Among 13 crystals that contain lanthanum, I'm looking for one whose density comes to 8.01 g/cm³, within 0.10 g/cm³. Method: SevenNet-0 in SevenNet 0.13.0, one candidate per run.

Here is the known mean atomic mass for every candidate:

| candidate | structure | mean atomic mass (u) |
|---|---|---|
| LaYO3 | P2_1/m | 55.16 |
| LaPd2As2 | I4/mmm | 100.32 |
| LaScO3 | P2/m | 46.37 |
| LaCrO3 | P6_3/mmc | 47.78 |
| LaCu5 | P6/mmm | 76.11 |
| LaYP2O8 | I-4m2 | 34.81 |
| LaPt5 | P6/mmm | 185.72 |
| LaAuO2 | P6_3/mmc | 91.97 |
| La2NiSiO6 | P4/mmm | 46.06 |
| LaLuSc2O6 | I-42m | 49.98 |
| LaLuYAlO6 | R3 | 52.58 |
| LaFeSi | P4/nmm | 74.28 |
| La2SiGe | Amm2 | 94.63 |

Guide for the choice: in earlier results for crystals that contain lanthanum, those with a higher mean atomic mass mostly also have a higher density. I started with LaScO3, which gives a density of 5.37 g/cm³. The result is below the target, so the next candidate should have a higher mean atomic mass. LaCu5 has 76.11 u and comes out at 8.00 g/cm³. That matches the target of 8.01 g/cm³, and the search is done after two runs.